Screening crystals that contain aluminium for a target band gap

We ask which of 13 crystals that contain aluminium has a band gap of 0.83 eV, within 0.09 eV, and calculate the band gap one candidate at a time with LDA in VASP. Earlier calculations give the mean nearest-neighbour distance of each candidate, as the table lists.

```
candidate,structure,mean nearest-neighbour distance (Å)
Al3W,I4/mmm,2.68
AlGa4InN6,Cm,1.93
Zn2AlCu5,I4/mmm,2.52
ZrAlIr4,F-43m,2.71
Sc2AlIn2N5,R3m,2.20
AlIn5As6,P3m1,2.57
AlB5N6,P-6m2,1.52
Mn2Al2SiPb,P4mm,2.49
Sc2AlInN4,Pmmm,2.14
Al2Ga2Se3S,P3m1,2.40
ZnAlInS4,I-4,2.29
Y2AlGa2N5,R3m,2.19
Al5InN6,P4/mmm,1.98
```

The choice follows a trend in earlier results for crystals that contain aluminium: a larger mean nearest-neighbour distance usually comes with a smaller band gap.

We begin with Al3W, which gives 0.00 eV.

The result falls short of the target. We therefore pick Al2Ga2Se3S, whose mean nearest-neighbour distance is smaller at 2.40 Å, and obtain 0.91 eV.

That matches the target of 0.83 eV, and the search stops after two runs.